Task: find, among 12 crystals that contain mercury, a crystal whose formation energy is −0.1010 eV/atom (tolerance 0.0200 eV/atom). Method: WC, program: SIESTA, one candidate per run. The table gives the mean nearest-neighbour distance of the candidates, taken from earlier calculations.

| candidate | structure | mean nearest-neighbour distance (Å) |
|---|---|---|
| Cd3HgTe2S2 | P3m1 | 2.5930 |
| Cd3HgSe4 | P-43m | 2.6459 |
| Li2HgPb | P6_3/mmc | 2.8645 |
| Cd2Hg5S7 | R3m | 2.5532 |
| Cd3HgSeS3 | P3m1 | 2.5492 |
| Zn3Hg3Te5Se | P3m1 | 2.6498 |
| LiHgSnSb2 | P-4m2 | 2.9017 |
| MgHgO2 | R-3m | 2.0221 |
| HgPbTeSe | Pmm2 | 2.7978 |
| Cd2Hg5Se7 | R3m | 2.6731 |
| Cu2HgSiSe4 | I-42m | 2.3900 |
| Cu2HgGeTe4 | I-42m | 2.6109 |

Earlier results for crystals that contain mercury show that those with a larger mean nearest-neighbour distance mostly have a higher formation energy. This guides the choice of the next candidate. The first candidate is Cd3HgSeS3. Its formation energy comes out at −0.5390 eV/atom. Too low, so a larger mean nearest-neighbour distance is chosen: HgPbTeSe, at 2.7978 Å. Result: −0.1797 eV/atom. The linear estimate from the last two results is a mean nearest-neighbour distance of about 2.8523 Å. The closest remaining candidate is Li2HgPb, at 2.8645 Å, which gives −0.2572 eV/atom. Against expectation, Li2HgPb moved the result away from the target. The mean nearest-neighbour distance alone does not determine the outcome. The search goes on. To raise the result, LiHgSnSb2 is taken next, with a larger mean nearest-neighbour distance of 2.9017 Å. It gives −0.1041 eV/atom. This crystal meets the target −0.1010 eV/atom within the tolerance, so it is the one sought. The search ends after four runs.